**Matching a target mean nearest-neighbour distance within crystals of space group P2/m**

We screen 9 crystals of space group P2/m for a mean nearest-neighbour distance of 1.8016 Å, allowing 0.0300 Å, with sequential PBE calculations in VASP 6.6.1. All candidates come with a known mean atomic mass, given in the following table.

```
candidate   mean atomic mass (u)
NbVO5                       32.0
RuOsAs4                     98.5
NiAgAu2Sn4                 129.4
CaEuMn4P4                   53.6
Fe2NiPt3                   125.9
Zn3Pt4Sn3                  133.3
TiTaAl2                     70.7
InCu2BiO4                   64.4
TaW2Mo                     161.1
```

Among crystals of space group P2/m, earlier results indicate that the mean atomic mass and the mean nearest-neighbour distance mostly rise together, with a higher mean atomic mass pointing to a larger mean nearest-neighbour distance. This guides the search. Our first calculation, for NiAgAu2Sn4, gives 2.7195 Å. The result lies above the target, which points to NbVO5 with its lower mean atomic mass of 32.0 u. It yields 1.7820 Å. This makes it the crystal sought, and the search stops here.